The question for this entry: which of 11 crystals of two elements has a density of 2.83 g/cm³, within 0.20 g/cm³? We calculate the density with PBE in the unnamed plane-wave code, one candidate at a time.

Each candidate's mean atomic mass is known in advance and given below.

\begin{tabular}{lrr}
\hline
candidate & structure & mean atomic mass (u) \\
\hline
Si3C & Cmcm & 24.1 \\
AgAs & P6\_3/mmc & 91.4 \\
ZnS7 & P2 & 36.2 \\
CdBr3 & P-6m2 & 88.0 \\
CuSb5 & P-1 & 112.1 \\
InSb5 & P4/mmm & 120.6 \\
RbGe4 & Cmmm & 75.2 \\
WC4 & Pm-3m & 46.4 \\
GaC & rock salt & 40.9 \\
BeH2 & P4/mmm & 3.7 \\
Ge2F3 & P6/mmm & 40.5 \\
\hline
\end{tabular}

Earlier results for crystals of two elements show that those with a higher mean atomic mass mostly have a higher density. We use this to guide the choice among the candidates.

1. We begin with InSb5 and obtain 3.81 g/cm³.
2. Above target, so we go to AgAs, whose mean atomic mass is lower at 91.4 u. Result: 6.32 g/cm³.
3. The result for AgAs moved away from the target, against the rule of thumb, so the mean atomic mass is not all that counts. We carry on with the search. To bring the value down we choose a lower mean atomic mass: Si3C has 24.1 u and gives 2.83 g/cm³.

The result lies within the tolerance, so this crystal is the one we wanted.